To determine the share of Ge replaced by Si at which Ge3N4 (Fd-3m) attains a formation energy of -0.8735 eV/atom, within 0.0400 eV/atom, a series of PBEsol calculations was carried out in Quantum ESPRESSO. Calculations are available only at 0, 33.3, 66.7, 83.3 and 100 %, so the search is confined to these settings.

The first calculation, at 83.3 %, gives -0.9702 eV/atom.

The result lies below the target. To find out which way to go, a further run at 100 % was performed, which gives -1.1805 eV/atom.

A step in the opposite direction, to 33.3 %, yields -0.4044 eV/atom.

According to a linear estimate from the last two runs, the target lies near 74 %. At 66.7 %, the nearest setting available, the calculation yields -0.7711 eV/atom.

The search ended without a suitable setting. The target of -0.8735 eV/atom lies between the results for the neighbouring settings 66.7 % and 83.3 %, but neither comes within the tolerance. The closer of the two is 83.3 %, with -0.9702 eV/atom, and a straight line between the two results reaches the target at about 75 %.